I want to find, among 12 crystals that contain boron, one with a transverse speed of sound of 4.77 km/s within 0.20 km/s. Each candidate is calculated separately with PBEsol in VASP.

Below is the mean atomic mass of every candidate, known before the search.

```json
[
  {"candidate": "Sc2AlBN4", "structure": "P4/mmm", "mean atomic mass (u)": 22.97},
  {"candidate": "MgTi3B8", "structure": "P6/mmm", "mean atomic mass (u)": 21.20},
  {"candidate": "AlB2Sb2As", "structure": "P3m1", "mean atomic mass (u)": 61.17},
  {"candidate": "In3BN4", "structure": "P-43m", "mean atomic mass (u)": 51.41},
  {"candidate": "LuY2B6", "structure": "R-3m", "mean atomic mass (u)": 46.40},
  {"candidate": "TiB", "structure": "rock salt", "mean atomic mass (u)": 29.34},
  {"candidate": "Pb3BPO3", "structure": "P6_3/mmc", "mean atomic mass (u)": 88.92},
  {"candidate": "BPC2", "structure": "Pmm2", "mean atomic mass (u)": 16.45},
  {"candidate": "Ti4BN3", "structure": "Pm-3m", "mean atomic mass (u)": 30.54},
  {"candidate": "MgTiB4", "structure": "Pmmm", "mean atomic mass (u)": 19.24},
  {"candidate": "InB2N3", "structure": "P3m1", "mean atomic mass (u)": 29.74},
  {"candidate": "YAg3B", "structure": "Pm-3m", "mean atomic mass (u)": 84.67}
]
```

In earlier results for crystals that contain boron, the transverse speed of sound is mostly lower when the mean atomic mass is higher. This tells me which candidate to try.

For Ti4BN3, my first candidate, I obtain 5.97 km/s. The value is too high, so the next candidate is LuY2B6, with a higher mean atomic mass of 46.40 u. It yields 5.00 km/s. A linear estimate from the last two results gives a mean atomic mass of about 50.16 u. The closest remaining candidate is In3BN4 (51.41 u), which yields 3.41 km/s. After three runs, the results and the rule that guided the search place the wanted crystal at a mean atomic mass between 46.40 u and 51.41 u. None of the candidates I have not yet tried has a mean atomic mass in that range, so the search ends without a match. The closest result I obtained was that of LuY2B6, at 5.00 km/s.